Tuning the mean nearest-neighbour distance of BP (zinc blende) by strain along [110] under uniaxial stress

The question addressed here is at which strain along [110] under uniaxial stress the mean nearest-neighbour distance of BP (zinc blende) equals 1.9573 Å to within 0.0002 Å. Calculations with PBE0 in VASP are used to answer it. The available runs are restricted to the settings -2, -1, 0, +1 and +2 %.

At -1 %, the first run yields 1.9468 Å. It is known that stretching a crystal usually moves its atoms apart. With the present value too low, the appropriate next setting is +1 %, and it gives 1.9568 Å. The last step brought the result closer without reaching the target. A further step to +2 % gives 1.9573 Å. The result agrees with the target of 1.9573 Å within the tolerance, so no further run is needed.

Listed in chronological order, the runs were as follows.

```
strain (%)  mean nearest-neighbour distance (Å)
-1                                       1.9468
1                                        1.9568
2                                        1.9573
```